Target: a minimum direct gap of 1.41 eV, within 0.03 eV, among 9 crystals that contain tungsten. Each candidate is calculated with PBEsol in the unnamed code, one after the other. The mean atomic mass of each candidate is already known and is listed below.

\begin{tabular}{lrr}
\hline
candidate & structure & mean atomic mass (u) \\
\hline
LaWN3 & R3c & 72.95 \\
WO3 & Cmcm & 57.96 \\
WO3 & P4/nmm & 57.96 \\
WS2 & 2H-MoS2 type & 82.65 \\
WO3 & P6/mmm & 57.96 \\
WS2 & P6\_3/mmc & 82.65 \\
WO3 & Pbcm & 57.96 \\
WSe2 & P6\_3/mmc & 113.93 \\
WSe2 & 2H-MoS2 type & 113.93 \\
\hline
\end{tabular}

The choice of candidate follows a trend from earlier results for crystals that contain tungsten: where the mean atomic mass is higher, the minimum direct gap is mostly larger as well. The search starts with WSe2 (P6_3/mmc), which gives 1.65 eV. With the value too high, WS2 (P6_3/mmc) follows, with a lower mean atomic mass of 82.65 u. It yields 1.92 eV. The rule of thumb fails for WS2 (P6_3/mmc), whose result is further from the target. Other factors besides mean atomic mass play a part, and the search continues. Since the value is above the target, a crystal with a lower mean atomic mass is chosen next. This is WO3 (Cmcm), at 57.96 u, and it gives 1.43 eV. At 1.43 eV, WO3 (Cmcm) meets the target of 1.41 eV. In total, three runs were needed.